Density of states near the Fermi level across crystals of space group Cmmm: looking for a match to the target

Using r2SCAN+SOC in VASP, the density of states near the Fermi level was calculated for one candidate at a time, to find which of 9 crystals of space group Cmmm reaches 0.44 states/eV per atom, within 0.02 states/eV per atom. The geometries used here come from an earlier relaxation with r2SCAN, not with the method that produced the tabulated values.

We already know the mean atomic mass for all candidates, as shown below.

```
candidate	mean atomic mass (u)
NbW3	161.1
SrCo2O3	42.2
Ta3Nb	158.9
NbRe3	162.9
NbMo3	95.2
IrRuO4	59.5
WMo3	117.9
SrCu2O3	43.8
VIrO4	51.2
```

Among crystals of space group Cmmm, a higher mean atomic mass has mostly gone with a higher density of states near the Fermi level in earlier results, and the search uses this.

The search begins with VIrO4, which gives 0.54 states/eV per atom. The result lies above the target. We therefore moved to a lower mean atomic mass and tried SrCo2O3 (42.2 u), which gives 0.44 states/eV per atom. This crystal meets the target of 0.44 states/eV per atom and is the one we wanted. The search took two runs.